To see at which pressure SiSn (I-4m2) attains a density of 5.80 g/cm³, within 0.02 g/cm³, we run a sequence of calculations with LDA in SIESTA. The calculations are limited to a fixed set of settings, namely 0, 2, 4 and 6 GPa, and no values in between are available.

The first calculation is done at 4 GPa. It gives 6.09 g/cm³. The value so far is too high. Since pressure raises the density, the next setting should lie on the side this indicates, and so we take 2 GPa, which gives 5.95 g/cm³. Treating the last two runs as lying on a straight line, the target falls at about -0.1 GPa. At 0 GPa, the nearest available setting, we find 5.80 g/cm³. With this the target of 5.80 g/cm³ is reached within the tolerance, and the search ends after three runs.